### A search of crystals that contain copper for a prescribed shear modulus

Among 15 crystals that contain copper, we seek a crystal whose shear modulus equals 73.1 GPa to within 2.0 GPa. Candidates are calculated one after the other with PBEsol, using CP2K 2026.2. From earlier calculations, the volume per atom of the candidates is as follows.

```
candidate       structure  volume per atom (Å³)
Cu2GeSe2S            Imm2                  20.6
CuCl          zinc blende                  18.5
CuRu            CsCl type                  12.5
CuGeTeSe           P4/mmm                  21.2
Al2Cu        antifluorite                  15.9
Al3Cu              P4/mmm                  14.9
ZnCuP        half-Heusler                  14.7
CuBr          zinc blende                  21.9
CuScO2               R-3m                  12.6
Al3Cu                C2/m                  14.9
Al2CuAuS4             I-4                  19.3
ZrCu2Ag           Heusler                  15.3
Ba2CuTeSe6           I4/m                  28.5
LiCuHgPbTe4           I-4                  32.5
CuPd2Sn            P4/mmm                  15.6
```

In earlier results for crystals that contain copper, the volume per atom and the shear modulus mostly move in opposite directions, a larger volume per atom corresponding to a lower shear modulus. This trend directs the search. Starting with ZrCu2Ag, one obtains 41.5 GPa. Since the value is too low, the search moves to a smaller volume per atom and takes CuRu (12.5 Å³), which yields 73.1 GPa. This crystal is therefore the one sought, and the search ends.